# Screening crystals of space group I-4 for a chosen minimum direct gap

Goal: among 13 crystals of space group I-4, find one whose minimum direct gap is 0.96 eV within 0.20 eV. Calculations use r2SCAN in VASP 6.6.1, one crystal at a time. Geometries were taken from an earlier relaxation with PBEsol.

The table lists the known mean atomic mass of every candidate.

```
candidate,mean atomic mass (u)
SrZrHfPbO6,66
HfSiSn2O8,48
Zr2HfSiO8,43
LiIn2AgTe4,107
InPS4,46
ZrHfGe2O8,45
LiZnPO4,24
ZrSnSe4,88
MgZrHfPbO6,60
ZrHf2TiS8,63
CaZrHfPbO6,61
BaZrHfPbO6,71
AlInCu2Te4,97
```

For crystals of space group I-4, those with a higher mean atomic mass mostly have a smaller minimum direct gap. We use this to choose the next candidate.

1. The search begins with InPS4. The result is 2.93 eV.
2. Above target. BaZrHfPbO6 has a higher mean atomic mass, 71 u, and gives 3.99 eV.
3. For BaZrHfPbO6, the value moved away from the target. The mean atomic mass does not explain everything, so we keep searching. Since the result is too high, the next candidate has a higher mean atomic mass: AlInCu2Te4, at 97 u, giving 0.98 eV.

This crystal is the one we were looking for.